**Target minimum direct gap: candidates among crystals of space group P-3m1**

The aim is to find, among 14 crystals of space group P-3m1, one with a minimum direct gap of 1.48 eV to within 0.20 eV. Each candidate is calculated in turn with PBE0 in VASP. Structures used here come from earlier relaxations with PBE.

The following table gives the known mean atomic mass for all candidates.

| candidate | mean atomic mass (u) |
|---|---|
| LaYO3 | 55.2 |
| BaMg2Bi2 | 120.8 |
| KTlBr2 | 100.8 |
| Y2O3 | 45.2 |
| HgSnPb4Te6 | 159.5 |
| LaScAl2O6 | 33.4 |
| KTlCl2 | 78.6 |
| ScGaCu2O4 | 38.2 |
| LiInTl2Cl6 | 74.3 |
| KTlI2 | 124.3 |
| ZnPb2S3 | 96.0 |
| Ba3MgNb2O9 | 51.1 |
| GaInCu2O4 | 47.0 |
| GeSn2Te3 | 115.5 |

The choice is guided by earlier results for crystals of space group P-3m1: where the mean atomic mass is higher, the minimum direct gap is mostly smaller.

First, KTlCl2: the result is 5.42 eV. The result exceeds the target. We move to a higher mean atomic mass and take HgSnPb4Te6 (159.5 u), which yields 1.56 eV. The result is close enough to 1.48 eV, and this crystal completes the search.